This search fixes the pressure for which Sb (R-3m) reaches a lattice parameter a of 4.323 Å, give or take 0.004 Å. Calculations: PBEsol, ABINIT 10.8.3. The only settings we can calculate are 0, 1.5, 3 and 4.5 GPa.

We start at 4.5 GPa and get 4.238 Å. So far the value is too low, and pressure usually shortens the lattice parameters. This points to 1.5 GPa as the next setting. It gives 4.292 Å. The linear estimate from the last two runs points to −0.2 GPa. We run at 0 GPa, the closest setting we have, and get 4.322 Å. The result falls within the tolerance, and the search ends.